**Crystals that contain tungsten: selection by Debye temperature**

Among 13 crystals that contain tungsten, a crystal is sought whose Debye temperature equals 422.57 K, within 10.00 K. Each candidate is calculated in turn with PET-OMat-S in UPET. The mean atomic mass is already known for every candidate and is listed below.

| candidate | mean atomic mass (u) |
|---|---|
| Ni2W3 (Immm) | 133.78 |
| WMoO6 (Fm-3m) | 46.97 |
| TaNbWC3 (Imm2) | 82.29 |
| W2PN3 (Cm) | 73.45 |
| RuWSi (P-62m) | 104.33 |
| TaWMo2Si8 (Cmm2) | 65.11 |
| Nb2PtIrW4 (Pm) | 163.56 |
| Pt3W4 (I4mm) | 188.66 |
| WSiN2 (P3m1) | 59.98 |
| Ti2Ru3W (P4/mmm) | 97.13 |
| WP2O8 (Pnnm) | 33.98 |
| W3Mo5N8 (P-3m1) | 71.46 |
| TaW7 (P-4m2) | 183.48 |

Previous results show a trend within crystals that contain tungsten: a higher mean atomic mass mostly goes with a lower Debye temperature. The search uses this to choose. As a starting point, TaW7 is calculated, giving a Debye temperature of 330.08 K. Too low a result leads to Ni2W3, a candidate with a lower mean atomic mass (133.78 u). The calculation gives 300.53 K. With Ni2W3, the value moves away from the target despite the rule of thumb, so the mean atomic mass cannot be all that counts. The search proceeds. A lower mean atomic mass is needed after this low result, and TaNbWC3, at 82.29 u, is calculated next, giving 562.53 K. Joining the last two results by a straight line gives a mean atomic mass of roughly 109.80 u for the target. With a mean atomic mass of 104.33 u, RuWSi is the closest of those left, and its result is 420.67 K. This crystal is therefore the one sought, and the search ends.